# Which of the crystals of space group P2/m that contain platinum has the longitudinal speed of sound we need

To find which of 14 crystals of space group P2/m that contain platinum has a longitudinal speed of sound within 0.1 km/s of 3.3 km/s, I calculated the candidates in turn with EAM, using LAMMPS. The table below lists the mean nearest-neighbour distance of each candidate, which I took from earlier calculations.

```
candidate    mean nearest-neighbour distance (Å)
Co2CuPt                                     2.55
Cu2AgPt                                     2.65
Ag2Au2Pt                                    2.80
CoNiPt2                                     2.60
Fe2Ni8PdPt                                  2.48
CoNi2Pt3                                    2.59
FeCo2Pt                                     2.55
CoNiPt                                      2.52
AlAgPt2Mo12                                 2.60
Co4NiCu2Pt                                  2.51
Fe2Ni4CuPt                                  2.51
Co3Ni4Pt                                    2.48
AlAgPt2W12                                  2.63
AgAu2Pt                                     2.79
```

Earlier results for crystals of space group P2/m that contain platinum show that those with a larger mean nearest-neighbour distance mostly have a lower longitudinal speed of sound, so I used that to guide my choice.

I began with Co4NiCu2Pt and found a longitudinal speed of sound of 4.7 km/s.

The result exceeded the target, and a candidate with a larger mean nearest-neighbour distance was chosen, AgAu2Pt at 2.79 Å. This gave 3.4 km/s.

That makes this the crystal I was after, matching 3.3 km/s closely enough.